### Finding a crystal with a set mean nearest-neighbour distance among crystals of space group Pmm2 that contain nitrogen

Out of 12 crystals of space group Pmm2 that contain nitrogen, we wanted the one whose mean nearest-neighbour distance is 1.97 Å, give or take 0.01 Å. Each candidate was calculated in turn with PET-OMAD-S, using UPET. Before starting, we already had the mean atomic mass for all candidates, given in the following table.

| candidate | mean atomic mass (u) |
|---|---|
| TaWMo2N4 | 77 |
| AlGa3SbN3 | 50 |
| TaNbW2C2N2 | 87 |
| NbRuN2 | 55 |
| Y2AlGaN4 | 41 |
| TaNb3CN3 | 64 |
| AlIn3Sb2N2 | 80 |
| Al4SbP2N | 38 |
| HfTi2Ta2NbN6 | 68 |
| TaMoN2 | 76 |
| ScAl2InN4 | 34 |
| NbWCN | 76 |

Earlier results for crystals of space group Pmm2 that contain nitrogen show that those with a higher mean atomic mass mostly have a larger mean nearest-neighbour distance. That gives a sensible way to choose which candidate to try. I started with TaMoN2, which gives 2.19 Å. The result is above the target. I therefore moved to a crystal with a lower mean atomic mass, namely ScAl2InN4 (34 u), which gives 1.97 Å. With 1.97 Å, ScAl2InN4 is close enough to 1.97 Å. That makes two runs altogether.